**Search among crystals that contain gallium for a given mean nearest-neighbour distance**

Among 15 crystals that contain gallium, one is sought whose mean nearest-neighbour distance lies within 0.0300 Å of 1.9976 Å. Each candidate is calculated in turn with HISS in the unnamed plane-wave code.

Known mean atomic mass of the candidates:

\begin{tabular}{lr}
\hline
candidate & mean atomic mass (u) \\
\hline
Y3GaO (Pm-3m) & 70.49 \\
Sc2Ga4FeGe2 (I4/mmm) & 63.32 \\
AlGaIn2Se4 (I-42m) & 80.28 \\
AlGaIn2Te4 (I-42m) & 104.59 \\
Ga2AsN (Cm) & 57.09 \\
YGaO3 (R-3c) & 41.33 \\
LaGaO3 (R-3c) & 51.33 \\
ScGaO3 (R-3c) & 32.54 \\
Ga2Ag2TeSe3 (C2) & 89.96 \\
AlGaAu2O4 (R-3m) & 69.33 \\
GaInAg2TeSe3 (P1) & 95.60 \\
GaAgSe2 (I-42d) & 83.88 \\
GaN (wurtzite) & 41.87 \\
LiGa2AgSe4 (I-4) & 71.27 \\
LiGaSe2 (I-42d) & 58.65 \\
\hline
\end{tabular}

Among crystals that contain gallium, earlier calculations indicate that a higher mean atomic mass usually goes with a larger mean nearest-neighbour distance, and the search is guided accordingly.

First to be calculated is Ga2AsN, with 2.0736 Å.

This is too high, so a crystal with a lower mean atomic mass is taken next: LaGaO3, with 51.33 u. It gives 2.0544 Å.

The last two results, taken on a straight line, point to a mean atomic mass of about 34.29 u. The next candidate is therefore ScGaO3 (32.54 u), giving 1.9611 Å.

Joining the two latest results by a straight line places the target near a mean atomic mass of 39.89 u. YGaO3, with 41.33 u, is the nearest remaining candidate and yields 2.0029 Å.

The crystal sought has thus been found, and the search is complete.